**Searching crystals of space group R3m that contain carbon for a crystal with a target formation energy**

This search looks through 11 crystals of space group R3m that contain carbon for a formation energy of −0.294 eV/atom, within 0.060 eV/atom. I ran SevenNet-0 calculations in SevenNet 0.13.0 for one candidate after another. I start from the volume per atom of the candidates, which earlier calculations have already determined. The values are listed below.

| candidate | volume per atom (Å³) |
|---|---|
| TiRuCN | 10.4 |
| Mg2Ag2CO | 15.8 |
| CrWCN | 9.8 |
| Hf4TiCN4 | 11.4 |
| TiVCN | 9.4 |
| HfTiC2 | 14.6 |
| TiTaCN | 10.5 |
| SiPbC2 | 14.5 |
| Si8Pb5C | 23.0 |
| TiNbCN | 10.6 |
| Si3Ge2Sn2C3 | 16.5 |

Among crystals of space group R3m that contain carbon, earlier results indicate that a larger volume per atom usually comes with a higher formation energy. This tells me which candidate to try. Starting candidate: TiNbCN, result −1.102 eV/atom. The result is below the target. Next came HfTiC2, with a larger volume per atom of 14.6 Å³, which gave −0.263 eV/atom. That matches the target of −0.294 eV/atom within the tolerance, so this is the crystal I was after.